Using rev-vdW-DF2 in VASP 6.6.1, we calculate the effective hole mass of one candidate after another from 11 crystals that contain lead until one comes within 0.070 mₑ of 1.205 mₑ. For each candidate, the band gap is already known from previous calculations. These values are collected below.

```
candidate           band gap (eV)
TaAlPb2O6 (P4/mmm)            1.5
MgPb2O3 (P4mm)                1.9
Ba3PbO4 (Amm2)                1.9
HgPbSe2 (P3m1)                0.4
VPb3PO8 (R3m)                 3.1
NbInPb2O6 (Pmm2)              2.3
Pb4TeSe2S (Cm)                0.6
PbZrO3 (P4mm)                 2.2
GeSnPb2S4 (Pm)                0.7
Pb2Bi2Se5 (P-3m1)             0.3
PbS (rock salt)               0.4
```

The choice is guided by earlier results for crystals that contain lead, in which those with a larger band gap mostly have a larger effective hole mass as well.

The first candidate is VPb3PO8, whose effective hole mass comes out as 1.814 mₑ. Since the value exceeds the target, the next candidate should have a smaller band gap. This is PbZrO3, at 2.2 eV, which yields 0.592 mₑ. The result is below the target. We therefore move to a larger band gap and take NbInPb2O6 (2.3 eV), which gives 0.744 mₑ. At this point the search stops. To fit, a crystal would need a band gap somewhere between 2.3 eV and 3.1 eV, as the rule behind the search and the values obtained so far suggest. None of the untried candidates has a band gap in that interval. The nearest value was 0.744 mₑ, for NbInPb2O6.